## On the thickness of a film with (11-20) faces required for a chosen ionisation energy in Na3Li3Sb2 (P3m1)

Using CP2K at the PBE+D3 level, we search for the thickness of a film with (11-20) faces at which Na3Li3Sb2 (P3m1) attains an ionisation energy of 2.44 eV, to within 0.06 eV. Structural relaxation was carried out beforehand at the PBE level. The settings considered here are limited to 5.1, 7.6, 10.1 and 12.7 Å.

An initial run at 7.6 Å yields 3.35 eV. The value so far is above the target. To establish the direction of change, a second run is made at 12.7 Å, returning 3.56 eV. Since the last step led away from the target, the search moves to the other side, at 5.1 Å, where the value is 2.46 eV. The result agrees with 2.44 eV to within the tolerance, so the search ends here, after three runs in total.